# SiC (zinc blende): solving for the biaxial strain in the (110) plane that yields a given mean nearest-neighbour distance

We want to find the biaxial strain in the (110) plane at which SiC (zinc blende) has a mean nearest-neighbour distance of 1.909 Å, give or take 0.001 Å. The runs use SevenNet-l3i5 in SevenNet. Calculations are possible at 0, +1, +2 and +3 %, and at no other settings.

Our first setting is 0 %, which gives 1.897 Å. The current result is too low. It is known that stretching a crystal usually moves its atoms apart, so the search continues with +2 %. This gives 1.906 Å.

Drawing a straight line through the last two points puts the target near +2.7 %. We run at +3 %, the closest setting we can use, and get 1.911 Å. The search ends without a match. The target 1.909 Å lies between the results for +2 % and +3 %, which are neighbouring settings, but neither result is within the tolerance. The closest is +3 %, with 1.911 Å. A straight line between the two results reaches the target at about +2.6 %.